For LaOs4Sb12 (Im-3), I want the pressure that puts the density at 9.93 g/cm³, within 0.03 g/cm³. The runs use PET-OMAD-S in UPET. Runs were possible only at 0, 2, 4, 6 and 8 GPa, so the answer is limited to these settings.

The run at 0 GPa comes first and gives 9.74 g/cm³. The value so far is too low. Since pressure raises the density, I moved to 2 GPa, which gave 9.93 g/cm³. That is close enough to the target of 9.93 g/cm³, and the search ends here.